Which of 13 crystals that contain oxygen has a minimum direct gap of 1.594 eV, within 0.100 eV? We calculate the minimum direct gap with SCAN in VASP, one candidate at a time. These calculations use structures relaxed earlier with PBEsol. The mean atomic mass of each candidate, known beforehand, appears below.

```
candidate,structure,mean atomic mass (u)
KLaZr2O6,P4/mmm,45.6
SiGeO4,F-43m,27.5
SiGeO4,P2_1/c,27.5
Ba2TaAlO6,Fm-3m,57.9
Zr2SiGeO8,Pm,34.3
Ba3In2O6,I4/mmm,67.1
SrZrHfPbO6,F-43m,66.1
MgSO4,Cmcm,20.1
ZrSnPb2O6,P4/mmm,72.0
YNbPb2O6,Fm-3m,69.2
LiAuO,Cmme,73.3
AlBiO3,Cm,56.8
Rb3TaO8,I-42m,47.1
```

Earlier results for crystals that contain oxygen show a trend: as the mean atomic mass grows, the minimum direct gap mostly falls. This trend steers the choice of the next candidate.

We start with Rb3TaO8. Its minimum direct gap comes out as 4.034 eV. The result exceeds the target. We move to a higher mean atomic mass and pick LiAuO (73.3 u), which gives 1.611 eV. This crystal is the one the search looks for, and the search ends after two runs.